The aim is to find, among 9 crystals of space group Cm, a crystal with a band gap of 1.68 eV within 0.05 eV. Candidates are calculated one after another with r2SCAN+D3(BJ) in the unnamed code.

The table lists the mean nearest-neighbour distance of each candidate, taken from earlier calculations.

| candidate | mean nearest-neighbour distance (Å) |
|---|---|
| B2AsP | 1.980 |
| ZrHf2Se4S2 | 2.598 |
| Ga2SeS | 2.376 |
| Hg3BiSbS2Cl8 | 2.536 |
| K4Se5S | 2.683 |
| AlGaTe5 | 2.661 |
| BiSb3Te2Se4 | 2.885 |
| TaSnTe2Se2 | 2.707 |
| BiSbTeSe2 | 2.908 |

Within crystals of space group Cm, those with a larger mean nearest-neighbour distance have mostly shown a smaller band gap in earlier results, and this guides the search. Calculating AlGaTe5 first gives a band gap of 0.80 eV. To bring the value up, the search moves to a smaller mean nearest-neighbour distance. With 2.376 Å, Ga2SeS is chosen, and it gives 1.71 eV. This is the crystal that was sought, and no further candidates need to be checked.